In this exercise, the density of states near the Fermi level of 13 crystals of space group P4/mmm that contain tin is calculated one candidate at a time, using PBEsol in GPAW, until one comes within 0.03 states/eV per atom of 1.05 states/eV per atom. Each crystal structure was first relaxed with PBE, and the calculations were then performed on the relaxed structures.

Each candidate is listed below together with its mean atomic mass, which is known in advance.

```
candidate  mean atomic mass (u)
RuSnPb2O6                  73.0
Ba2RuSnO6                  59.0
MnSn                       86.8
Zn2SnPCl3                  55.3
MgSnS2                     51.8
LaLuSn6                   128.3
NbSn2BiO6                  63.5
FeCo2SnC                   60.9
BaIn4Sn3                  119.1
MgSnTeS                    75.7
CeLuSn6                   128.4
K2HgSnCl6                  61.0
Mg2SnPCl3                  43.5
```

In earlier results for crystals of space group P4/mmm that contain tin, crystals with a higher mean atomic mass have usually had a higher density of states near the Fermi level. The search makes use of this trend.

We start with NbSn2BiO6. Its density of states near the Fermi level is calculated to be 0.23 states/eV per atom. The result is below the target, so we move to a crystal with a higher mean atomic mass. We choose CeLuSn6 (128.4 u), which gives 1.05 states/eV per atom. That matches the target of 1.05 states/eV per atom within the tolerance, and the search is complete after two runs.